On the biaxial strain in the (0001) plane required for a target density in TiSiC2 (P6_3mc)

Calculations with PBE in GPAW 26.7.0 serve to establish the biaxial strain in the (0001) plane at which TiSiC2 (P6_3mc) attains a density of 3.42 g/cm³, within 0.01 g/cm³. The available runs are restricted to the settings -1.5, 0, +1.5 and +3 %.

At 0 %, the first run yields 3.50 g/cm³. The last value was too high. Because stretching a crystal usually lowers its density, the search continued at +3 %, where the value is 3.40 g/cm³. With the target between the values obtained at 0 % and +3 %, the next run is placed at +1.5 %. The result is 3.45 g/cm³. The results for +1.5 % and +3 % enclose the target of 3.42 g/cm³, but both miss it by more than the tolerance, and no other setting lies between them. The best available result is 3.40 g/cm³, for +3 %. A linear estimate puts the target at about +2.4 %.

For reference, the complete sequence of runs is tabulated below.

```
strain (%)  density (g/cm³)
0                      3.50
3                      3.40
1.5                    3.45
```